Search for a target transverse speed of sound among crystals of space group P-4m2 that contain arsenic

Which of 8 crystals of space group P-4m2 that contain arsenic comes to a transverse speed of sound of 2.564 km/s, within 0.040 km/s, was determined through successive PET-OMat-S+D3(BJ) calculations in UPET, one candidate per run. The candidates are listed below together with their known mean atomic masses.

```
candidate,mean atomic mass (u)
Al4AsP3,34.47
Ga3InAs4,77.96
Ga4Sb2AsP,78.54
Ga2AsP,61.34
GaAlAs2,61.64
ZrTiCo2As2,67.80
AlInAs2,72.91
AlGaIn2As4,78.25
```

In earlier results for crystals of space group P-4m2 that contain arsenic, the transverse speed of sound mostly falls as the mean atomic mass rises, and this relation guided which candidate came next.

The search begins with Ga3InAs4, which gives 2.481 km/s. This is too low, so a crystal with a lower mean atomic mass is taken next: AlInAs2, with a mean atomic mass of 72.91 u. It gives 2.543 km/s. The calculation for AlInAs2 yields 2.543 km/s, in agreement with the target of 2.564 km/s.